The task is to find the biaxial strain in the (110) plane at which the volume per atom of Si (diamond) reaches 20.05 Å³, within 0.05 Å³. We answer this with PBE calculations in GPAW 26.7.0. The available settings are -1.5, -0.75, 0, +0.75 and +1.5 %. Nothing in between can be computed.

At 0 %, our first calculation gives 20.52 Å³.

A value that is too high has to be corrected, and because stretching a crystal usually gives it more volume, the correction means going to -1.5 %. That run gives 20.07 Å³. The result lies within the tolerance, which completes the search.